At what biaxial strain in the (110) plane does the strain normal to the plane of AlAs (zinc blende) reach 0.511 %, within 0.090 %? We answer this with r2SCAN calculations in VASP. Runs are limited to -1.6, -0.8, +0.8 and +1.6 %, and no intermediate settings are available.

We begin at −1.6 %, which gives 0.999 %. So far the value is too high. It is known that a crystal that is stretched in a plane usually gets thinner across it. The search therefore moves to +0.8 %, which gives −0.446 %. Drawing a straight line through the two most recent points gives about −0.79 % for the target. The closest setting we can use is −0.8 %, and it yields 0.481 %. With this, the target of 0.511 % is met within the tolerance, and the search stops here.